# Adjustment of the biaxial strain in the (001) plane to reach a chosen volume per atom for Mg2Zn2Te3Se (Pm)

Target: a volume per atom of 29.324 Å³ for Mg2Zn2Te3Se (Pm), within 0.060 Å³. The setting varied is biaxial strain in the (001) plane, and each run is carried out with PBEsol in VASP 6.6.1. Only the settings 0, +1, +2 and +3 % are available for runs in this workflow.

We start at 0 %, which gives 28.955 Å³. Because stretching a crystal usually gives it more volume and the current value is too low, the workflow selects +1 % as the next setting. It returns 29.331 Å³. That is within the tolerance of the target value, and no further runs are needed. By interpolation, the setting giving exactly 29.324 Å³ is about +0.98 %.